The task is to locate the pressure at which ZnSnO2 (P4mm) reaches an effective electron mass of 0.414 mₑ, with a tolerance of 0.005 mₑ. Calculations were done with r2SCAN+rVV10 in VASP 6.6.1. Only the following settings can be checked: 0, 1.5, 3, 4.5 and 6 GPa.

At 0 GPa, the starting point, the result is 0.496 mₑ. Too high at the extreme setting means every candidate left lies on one side of it. The next run uses 3 GPa and returns 0.428 mₑ. The last step went the right way but not far enough, so 4.5 GPa, further on, is next. It gives 0.411 mₑ. This lies within tolerance of the target of 0.414 mₑ, and the search ends after three runs.